Search among crystals of space group P-43m for a target mean nearest-neighbour distance

Aim of this series: pick out, from 12 crystals of space group P-43m, a crystal with a mean nearest-neighbour distance of 2.71 Å within 0.03 Å, calculating one candidate at a time with SevenNet-l3i5 in SevenNet 0.13.0.

Candidates, with their mean atomic mass already known:

| candidate | mean atomic mass (u) |
|---|---|
| YAl3N4 | 28.23 |
| Mg3ZnTe4 | 81.09 |
| Ga4SbAs3 | 78.18 |
| FeCu3S4 | 46.84 |
| Al3GaSb4 | 79.71 |
| Zn3CdTe4 | 102.37 |
| ZnCd3O4 | 58.33 |
| ScCoTe | 77.16 |
| Cu4SO | 50.37 |
| Zn4S3O | 46.71 |
| MnCoS | 48.64 |
| Y3GaN4 | 49.06 |

Guide for the choice: in earlier results for crystals of space group P-43m, those with a higher mean atomic mass mostly also had a larger mean nearest-neighbour distance.

Run 1 was on FeCu3S4. The mean nearest-neighbour distance came to 2.19 Å.

The last result was below the target. Next was Mg3ZnTe4, chosen for its higher mean atomic mass of 81.09 u, and it gave 2.75 Å.

Fitting a straight line to the last two results pointed to a mean atomic mass of about 78.64 u. Next was Ga4SbAs3, with 78.18 u, the nearest available. Result: 2.53 Å.

Too low, so a crystal with a higher mean atomic mass was taken next: Al3GaSb4 (mean atomic mass 79.71 u). It gave 2.69 Å.

The value fell within the tolerance, so the search ended with this crystal.